# Reaching a target mean nearest-neighbour distance in Al2Ga3InN6 (Cm) by adjusting the biaxial strain in the (001) plane

The question here is at which biaxial strain in the (001) plane the mean nearest-neighbour distance of Al2Ga3InN6 (Cm) reaches 1.948 Å, within 0.001 Å. We answer it with PBE calculations in the unnamed code. The available settings are limited to -2, -1, 0, +1 and +2 %.

We start at 0 % and get 1.941 Å. Our current value is too low, and stretching a crystal usually moves its atoms apart. The search therefore moves to +2 %, which gives 1.954 Å. A linear estimate from the last two runs points to about +1.1 %. The nearest setting we can use is +1 %, and it gives 1.948 Å. That meets the target: at +1 % the value is 1.948 Å, close enough to 1.948 Å, after three runs in total.